# Locating the strain along [11-20] under uniaxial stress that yields a desired minimum direct gap for Mg3Sb2 (P-3m1)

We determine the strain along [11-20] under uniaxial stress at which Mg3Sb2 (P-3m1) attains a minimum direct gap of 1.749 eV to within 0.002 eV, using r2SCAN in VASP 6.6.1. Runs can be carried out only at -2, -1, 0, +1 and +2 %, with no intermediate settings.

At 0 %, the initial calculation yields 1.744 eV. Too low, but a single point leaves the direction open, so a second run follows at +1 %. It yields 1.693 eV. The wrong direction was taken, so the next run lies on the other side, at -1 %. It gives 1.748 eV. This value falls inside the tolerance, which concludes the search.